**Searching crystals of two elements for a wanted density**

Goal: a density of 5.16 g/cm³, within 0.40 g/cm³, among 8 crystals of two elements. The density comes from r2SCAN+D3(BJ)-ATM calculations in the unnamed plane-wave code, one candidate at a time.

Each candidate's mean atomic mass is already available and appears in the table below.

```
candidate     structure  mean atomic mass (u)
GaS                R-3m                  50.9
ZrSe2         CdI2 type                  83.1
NbW           CsCl type                 138.4
SnSe2         CdI2 type                  92.2
Cs2O               Pnnm                  93.9
NbW              P4/mmm                 138.4
LaCl3            P6_3/m                  61.3
Mg2Sn      antifluorite                  55.8
```

Among crystals of two elements, the mean atomic mass and the density have mostly risen together in earlier results: where the mean atomic mass is higher, the density is usually higher. The search uses this as a guide.

First candidate: Mg2Sn, with a density of 3.65 g/cm³.

Below target. The next choice is LaCl3, with a higher mean atomic mass of 61.3 u, giving 3.84 g/cm³.

A linear estimate from the last two results gives a mean atomic mass of about 99.5 u. The closest remaining candidate is Cs2O (93.9 u). Its result is 4.86 g/cm³.

That matches the target of 5.16 g/cm³, and the search stops after three runs.